The target is a lattice parameter c of 11.74 Å ± 0.01 Å for Y2GaInO6 (P-6m2). The pressure is varied, and each setting is evaluated with PET-OMAD-S in UPET 0.3.1. Of all conceivable settings, runs are possible only at 0, 1.5, 3 and 6 GPa.

The first setting tested was 6 GPa, giving 11.67 Å.

Because pressure usually shortens the lattice parameters, a result that is too low indicates on which side the next setting lies. 3 GPa was therefore run, giving 11.74 Å.

This lies within the tolerance, and the search was completed.